Let's search 11 crystals of three elements for one whose mean nearest-neighbour distance comes to 2.2988 Å, within 0.0200 Å, calculating one candidate at a time with PET-OMat-S in UPET 0.3.1. The table gives the mean atomic mass for all the candidates, known beforehand.

| candidate | structure | mean atomic mass (u) |
|---|---|---|
| Al2SbP | P-4m2 | 52 |
| HfTiSi4 | P2/c | 56 |
| LaGdNi4 | F-43m | 88 |
| Ir2RuSi6 | I4/mmm | 73 |
| GaIn4As5 | Imm2 | 90 |
| Mg2PbN2 | P-3m1 | 57 |
| TaV3O8 | Cmmm | 38 |
| Co2NiRu3 | Cmmm | 80 |
| AlW2C | P6_3/mmc | 102 |
| ZrHfO4 | C2/m | 56 |
| PbTiO3 | P6_3/mmc | 61 |

Here is what guides the choice: among crystals of three elements, a higher mean atomic mass mostly goes with a larger mean nearest-neighbour distance, going by earlier results. We start with TaV3O8, whose mean nearest-neighbour distance comes out as 1.9596 Å. This undershoots. The search turns to PbTiO3, whose mean atomic mass is higher at 61 u. The result is 2.0881 Å. From a straight line through the last two results, we'd want a mean atomic mass around 99 u. That points to AlW2C (102 u), with a result of 2.2963 Å. So the search is over, since this crystal is the one being looked for.